The target is a lattice parameter a of 10.6205 Å (within 0.0400 Å) for MgIn2S4 (spinel). Calculations with RPBE in SIESTA 5.4.2 locate the required share of In replaced by Al. Within this study, simulations are restricted to 0, 25, 50, 75 and 100 %.

We start at 25 % and obtain 10.8807 Å. This is too high, and one run does not indicate the direction, so a second run at 75 % follows. It gives 10.5260 Å. From a straight line through the two latest results, the target lies near 62 %. We use 50 %, the closest setting, and obtain 10.7046 Å. Between the adjacent settings 50 % and 75 %, the results enclose the target of 10.6205 Å. Neither lies within the tolerance, however. The best available setting is 50 %, giving 10.7046 Å. A linear estimate puts the target at roughly 62 %.